Candidates from 13 films that contain chlorine are calculated one by one with PET-OMat-S+D3(BJ) in UPET 0.3.1 until one has a surface energy of 0.29 J/m² within 0.01 J/m². Values of mean nearest-neighbour distance for all candidates, taken from earlier calculations, are as follows.

```
candidate      crystal structure    film  mean nearest-neighbour distance (Å)
CsTlICl(110)                P4mm   3.4 Å                               3.1647
LiAg3Cl4(100)               C2/m  19.1 Å                               2.5948
BaCl2(010)                  Pnma   4.7 Å                               3.0564
K4NaCl5(100)                C2/m  12.8 Å                               2.9515
ZnCl2(100)                Pna2_1  12.8 Å                               2.2298
CuCl(110)            zinc blende   9.4 Å                               2.2590
CsCl(110)              rock salt  22.5 Å                               3.4425
Rb2ICl(110)               P4/mmm   5.8 Å                               3.4058
Hg2P3Cl(001)                C2/c  15.0 Å                               2.4159
RbCl(001)              rock salt  16.3 Å                               3.2895
TiBrCl(100)               P4/nmm   9.2 Å                               2.5899
K3Na2Cl5(100)               Immm   4.2 Å                               2.7980
LaCl3(0001)               P6_3/m   8.7 Å                               2.8041
```

Among films that contain chlorine, a larger mean nearest-neighbour distance has mostly gone with a lower surface energy in earlier results. The choice is guided by this.

The first candidate, RbCl(001), gives 0.19 J/m². Being too low, the result calls for a smaller mean nearest-neighbour distance. BaCl2(010), with 3.0564 Å, gives 0.29 J/m². This result is within tolerance of the target, so this is the crystal sought.